We search for the pressure that gives HfTa2VO8 (C222) a maximum atomic spin moment of 2.15 μB within 0.01 μB. The maximum atomic spin moment is calculated with PBEsol in VASP 6.6.1. Only the settings 0, 3, 6, 9 and 12 GPa are available for calculation.

Run 1 is at 0 GPa and gives 2.18 μB.

At the starting setting, which lies at one end of the range, the value came out too high. All remaining candidates lie on one side of this setting. Of these, 3 GPa was run next. Its result is 2.15 μB.

This is within the tolerance. The search is complete.